Matching a target minimum direct gap within crystals that contain aluminium

Among 10 crystals that contain aluminium, one with a minimum direct gap of 4.6 eV is sought. The tolerance is 0.1 eV. Calculations use HSE06@PBE in GPAW and cover one candidate per run. The calculations used structures relaxed earlier with PBEsol. The table lists the known mean atomic mass of each candidate.

| candidate | structure | mean atomic mass (u) |
|---|---|---|
| GaAl3N4 | C2/m | 25.84 |
| AlGa2As2P | C2 | 57.87 |
| Al2AsP | Cm | 39.96 |
| Al8AsP7 | R3 | 31.72 |
| Al3Sb2P | Imm2 | 59.24 |
| Al2InN3 | I-4m2 | 35.13 |
| Al7GaN8 | P4/mmm | 23.17 |
| Al2InP3 | Imm2 | 43.62 |
| Al2GaIn2Sb5 | C2 | 96.21 |
| Al2InSbP2 | I-4m2 | 58.75 |

The choice of candidates relies on earlier results for crystals that contain aluminium. There, the minimum direct gap mostly falls as the mean atomic mass rises. Those with a higher mean atomic mass mostly have a smaller minimum direct gap.

The first calculation is for Al2AsP. The result is 2.4 eV. Since the value is too low, Al7GaN8 follows. Its mean atomic mass of 23.17 u is lower. The calculation gives 4.6 eV. This crystal is the one sought. The search ends after two runs.